Which of 14 crystals that contain tungsten has a mean nearest-neighbour distance of 2.0367 Å, to within 0.0300 Å? Each candidate is calculated in turn with PBE in SIESTA.

The candidates are listed below with their mean atomic mass, which is already known.

| candidate | structure | mean atomic mass (u) |
|---|---|---|
| Hf2RuWN4 | Pmmm | 87.24 |
| ReW2O9 | P-3m1 | 58.16 |
| W4Si5C3 | Cm | 75.98 |
| LiWO3 | R-3c | 47.76 |
| Ta2NbWO8 | P2/m | 63.89 |
| W2MoN3 | P-6m2 | 84.28 |
| NbW3CN3 | P3m1 | 87.31 |
| WMo | Ama2 | 139.90 |
| TiWN | P3m1 | 81.90 |
| ZrWC2 | P-6m2 | 74.77 |
| IrW | P4/mmm | 188.03 |
| ReW3O12 | P4/mmm | 58.11 |
| ReW | CsCl type | 185.03 |
| NiW | R-3m | 121.27 |

For crystals that contain tungsten, previous results suggest that the mean nearest-neighbour distance is mostly larger when the mean atomic mass is higher, and the candidates are chosen with this in mind.

NbW3CN3 is tried first and gives 2.1964 Å. This is too high, so a crystal with a lower mean atomic mass is tried next: Ta2NbWO8, whose mean atomic mass is 63.89 u. It gives 2.0205 Å. The search is complete after two runs, as this is the crystal sought.